Which of 10 crystals that contain indium has a volume per atom of 13.7 Å³, within 0.5 Å³? To answer this, candidates are calculated one after another using PBE in CP2K 2026.2. The table below lists the known mean atomic mass of each candidate.

| candidate | mean atomic mass (u) |
|---|---|
| CaAl8InCo2 (Cmmm) | 40.72 |
| InI (P6_3/mmc) | 120.86 |
| Al3In3As2P4 (Cm) | 58.26 |
| InAgS2 (I-42d) | 71.70 |
| YInO3 (P3m1) | 50.34 |
| AlIn3N4 (Pm) | 53.43 |
| AlGaInN3 (Cc) | 42.26 |
| LuScInN3 (Imm2) | 62.79 |
| Al2In2SbP3 (Cmm2) | 62.29 |
| CrIn2O6 (P-31m) | 41.96 |

In earlier work on crystals that contain indium, those with a higher mean atomic mass were mostly found to have a larger volume per atom. Candidates are picked with this in mind. The first candidate is InAgS2, whose volume per atom comes out at 25.5 Å³. Since the result is above the target, YInO3 is chosen next for its lower mean atomic mass of 50.34 u. Its result is 13.4 Å³. With this the search is complete after two runs: this is the crystal required.